Among 11 films with (001) faces that contain carbon, which has a surface energy of 1.28 J/m², within 0.10 J/m²? We calculate the surface energy for one candidate after another with PBE in VASP 6.6.1. Values of mean nearest-neighbour distance for the candidates, known from earlier calculations, are given in the table.

```
candidate      crystal structure    film  mean nearest-neighbour distance (Å)
HfTa2C3(001)                Immm  19.2 Å                                2.230
ZrTa2C3(001)                Immm  19.3 Å                                2.232
Ta2NbC3(001)              I4/mmm   6.7 Å                                2.168
TiC(001)               rock salt  13.0 Å                                2.126
Li2CO3(001)                 C2/c   8.7 Å                                1.495
CaC2(001)                   Cmcm  11.9 Å                                1.761
TaC(001)               rock salt   6.7 Å                                2.168
Zr2HfCN2(001)               Immm  14.7 Å                                2.243
VC(001)                rock salt  10.4 Å                                2.018
Hf3CN2(001)               I4/mmm   6.9 Å                                2.231
HfTi2CN2(001)               Immm  13.9 Å                                2.134
```

The choice is guided by a trend seen in earlier results for films with (001) faces that contain carbon: a larger mean nearest-neighbour distance mostly comes with a higher surface energy. The first candidate is ZrTa2C3(001). Its surface energy comes out as 3.64 J/m². The result exceeds the target. We therefore choose CaC2(001), whose mean nearest-neighbour distance is smaller (1.761 Å), and obtain 1.03 J/m². The result is below target, so a larger mean nearest-neighbour distance is called for. TiC(001) has 2.126 Å and comes out at 1.61 J/m². This result is too high. A crystal with a smaller mean nearest-neighbour distance is tried next. That is VC(001), with a mean nearest-neighbour distance of 2.018 Å. It gives 1.22 J/m². Since this agrees with the target 1.28 J/m², the crystal sought has been found.